From a set of 11 crystals of three elements, a crystal with a Fermi velocity of 9.31 ×10⁵ m/s (tolerance 0.30 ×10⁵ m/s) is sought. The calculations are carried out with LDA in GPAW, for one candidate at a time. The mean nearest-neighbour distance of each candidate is known from earlier calculations and is listed below.

| candidate | structure | mean nearest-neighbour distance (Å) |
|---|---|---|
| Al2CuRu | P4/mmm | 2.54 |
| MnAlPd2 | Heusler | 2.61 |
| LiIn2Pt | Heusler | 2.79 |
| TaCrC2 | R-3m | 2.09 |
| Cu2AgGe | Heusler | 2.60 |
| InAuSn2 | P-3m1 | 2.84 |
| MnInPd2 | Heusler | 2.70 |
| CoWSi | half-Heusler | 2.37 |
| MnNiAg2 | P4/mmm | 2.63 |
| NaTiS2 | R-3m | 2.51 |
| CsCeO2 | P4/mmm | 2.42 |

For crystals of three elements, previous results show a tendency for the Fermi velocity to be higher where the mean nearest-neighbour distance is larger. This is used to guide the search.

1. The search begins with CsCeO2, for which the calculated Fermi velocity is 1.12 ×10⁵ m/s.
2. Too low. The search turns to InAuSn2, whose mean nearest-neighbour distance of 2.84 Å is larger, and finds 9.36 ×10⁵ m/s.

This lies within the tolerance around the target of 9.31 ×10⁵ m/s, so this crystal is the one sought. The search required two runs.